A linear thermal expansion coefficient at 300 K of 7.9 ×10⁻⁶/K, within 0.4 ×10⁻⁶/K, is the target of this search among 11 crystals that contain antimony. For each candidate, the linear thermal expansion coefficient at 300 K is obtained from a separate PBEsol calculation in VASP.

Values of formation energy from earlier calculations are given for each candidate in the following table.

\begin{tabular}{lrr}
\hline
candidate & structure & formation energy (eV/atom) \\
\hline
PtSb2 & Pa-3 & -0.5049 \\
Sc4Ni3PdSb4 & P-43m & -0.9711 \\
NbSb2 & C2/m & -0.3288 \\
Al3SbAsP & Cm & -0.3421 \\
NbV3Fe4Sb4 & P-43m & -0.2974 \\
Ca2MgCd3Sb4 & Cm & -0.5232 \\
Al3InSb4 & P-43m & -0.0958 \\
Al3GaSb4 & Pm & -0.1018 \\
Ba2Mg4SbAs3 & Cm & -0.8990 \\
NaSbTe2 & R-3m & -0.4384 \\
In4SbAs2P & R3m & -0.1384 \\
\hline
\end{tabular}

Among crystals that contain antimony, earlier results show that the linear thermal expansion coefficient at 300 K is mostly smaller where the formation energy is higher. The candidates are chosen with this in mind.

A first calculation is made for Ca2MgCd3Sb4, yielding 14.4 ×10⁻⁶/K. This result is above the target, so a crystal with a higher formation energy is taken next: In4SbAs2P, whose formation energy is -0.1384 eV/atom. It gives 5.3 ×10⁻⁶/K. A linear estimate from the last two results places the target near a formation energy of -0.2483 eV/atom. The closest remaining candidate is NbV3Fe4Sb4, at -0.2974 eV/atom, which yields 7.2 ×10⁻⁶/K. From the last two results, a linear estimate points to a formation energy of roughly -0.3560 eV/atom. Among those left, Al3SbAsP is closest with -0.3421 eV/atom. It returns 3.2 ×10⁻⁶/K. Contrary to expectation, Al3SbAsP gives a value further from the target. This indicates that the formation energy is not all that counts, and further candidates are considered. A lower formation energy is sought in the next candidate because the last result lies below the target. This leads to PtSb2, with -0.5049 eV/atom, which gives 8.0 ×10⁻⁶/K. The target is thereby met within the tolerance, and this crystal is taken as the one looked for.